## The mean nearest-neighbour distance of Si2GeSnO8 (Imm2) as a function of the biaxial strain in the (010) plane

To find the biaxial strain in the (010) plane for which the mean nearest-neighbour distance of Si2GeSnO8 (Imm2) equals 1.851 Å within 0.002 Å, we run a series of rigid-ion Morse calculations in LAMMPS. The choice is restricted to the settings -2, -1, 0, +1 and +2 %, since runs are possible at these values only.

The first run, at 0 %, gives 1.839 Å. So far the value is too low. Since stretching a crystal usually moves its atoms apart, the next run moves to the side that this points to, with +1 %, and gives 1.848 Å.

The step helped, though not enough. Continuing to +2 % gives 1.852 Å. With the result inside the tolerance around the target of 1.851 Å, the search is complete. An interpolation between the runs places the exact value of 1.851 Å at roughly +1.75 %.